The task is to identify which of 14 crystals that contain nickel has a volume per atom of 16.7 Å³ within 0.3 Å³. Candidates are calculated one after another with MACE-MPA-0, using MACE. The candidates are listed below together with their mean atomic masses, which are known in advance.

| candidate | mean atomic mass (u) |
|---|---|
| Fe3NiAg2Pt6 (C2/m) | 134 |
| MnFe2Ni9 (P4/mmm) | 58 |
| CoNiB2 (P4/mmm) | 35 |
| NiPd (WC type) | 83 |
| Ni3Pt3Si2Ge (Pm) | 99 |
| LuNi2B2C (I4/mmm) | 54 |
| Co3NiSi8 (Pm-3m) | 38 |
| Mg6CoNi2 (P2) | 36 |
| CoNiSn4 (P4/mmm) | 99 |
| FeNi2 (Pmmm) | 58 |
| Ni3PtGe4 (Pm) | 83 |
| AlCo2Ni (P-6m2) | 51 |
| NiReBi (half-Heusler) | 151 |
| Ni3Au3Sn2 (P-6m2) | 126 |

Among crystals that contain nickel, earlier results indicate that the volume per atom is mostly larger where the mean atomic mass is higher. This trend was used in selecting candidates.

1. A first calculation is performed for FeNi2 and yields a volume per atom of 11.3 Å³.
2. A crystal with a higher mean atomic mass is required because the result lies below the target. Ni3Au3Sn2, with a mean atomic mass of 126 u, is calculated next and gives 16.6 Å³.

As this value lies within the tolerance of the target, the search among the crystals was concluded with this candidate.